## Strain along [001] under uniaxial stress as a means of setting the mean nearest-neighbour distance of SnO2 (rutile)

This study seeks the strain along [001] under uniaxial stress that brings the mean nearest-neighbour distance of SnO2 (rutile) to 2.034 Å, within 0.001 Å, by means of rigid-ion Morse calculations with LAMMPS. Calculations could be carried out only at -1.5, -0.75, 0, +0.75 and +1.5 %.

We begin at 0 %, which gives 2.039 Å. The value lies above the target. To establish the direction of change, a second run at −0.75 % is made, giving 2.042 Å.

A linear estimate based on the last two runs places the target near +1.25 %. The closest available setting is +1.5 %, which yields 2.034 Å. The result agrees with the target of 2.034 Å within the tolerance, which concludes the search.

The following table summarises all runs in the order in which they were performed.

```
strain (%)  mean nearest-neighbour distance (Å)
0                                         2.039
−0.75                                     2.042
1.5                                       2.034
```